We look for the biaxial strain in the (001) plane at which V3B4 (Immm) has a mean nearest-neighbour distance of 1.9546 Å. A deviation of up to 0.0010 Å is accepted. The calculations use optB88-vdW in VASP. Calculations are available only at -1.6, -0.8, 0, +0.8 and +1.6 %.

The first setting tried is 0 %. The calculation gives 1.9585 Å. The last value was too high. It is known that stretching a crystal usually moves its atoms apart. We therefore try −0.8 %. With this setting the result is 1.9542 Å. With 1.9542 Å at −0.8 %, the target is met. The search took two runs.